This section identifies which of 12 crystals of space group F-43m that contain tin reaches a Young's modulus of 29 GPa to within 7 GPa. Each candidate is calculated in turn with MACE-MPA-0 in MACE.

Earlier calculations give the mean nearest-neighbour distance for every candidate, as listed in the following table.

```
candidate  mean nearest-neighbour distance (Å)
BaSnSO6                                   1.88
GeSnPb8C6                                 2.43
CsKSnCl6                                  2.75
Mg4SiSnO8                                 1.89
LiMgPdSn                                  2.82
MgAg4Sn                                   2.95
LiCdPtSn                                  2.85
Mg4ZrSnO8                                 2.03
MgAu4Sn                                   2.96
SnSiO4                                    1.67
LiAlPtSn                                  2.78
Cd4SiSnO8                                 1.96
```

Earlier results for crystals of space group F-43m that contain tin link a larger mean nearest-neighbour distance to a lower Young's modulus in most cases, and the candidates are chosen accordingly.

We start with Mg4ZrSnO8, which gives 157 GPa. The value is too high. We therefore turn to MgAg4Sn, whose mean nearest-neighbour distance is larger at 2.95 Å, and obtain 50 GPa. To lower the result, we select MgAu4Sn, with a larger mean nearest-neighbour distance of 2.96 Å. Its value is 24 GPa. This matches the target of 29 GPa, so the search ends with this crystal.